Finding the pressure that gives Mg2SiGeN4 (Pc) a target density

The question is which pressure gives Mg2SiGeN4 (Pc) a density of 3.94 g/cm³, within 0.01 g/cm³. Runs at several settings with SevenNet-0 in SevenNet answer it. For reference, the available settings are 0, 2.5, 5 and 10 GPa, and no others.

Starting at 0 GPa, the calculation gives 3.72 g/cm³.

It is known that pressure raises the density. With the current value too low, the next setting to try is 2.5 GPa, which yields 3.78 g/cm³.

A linear estimate based on the two most recent runs points to about 9.2 GPa. Running at the nearest setting, 10 GPa, gives 3.94 g/cm³.

The value is now close enough to 3.94 g/cm³, and the search ends after three runs.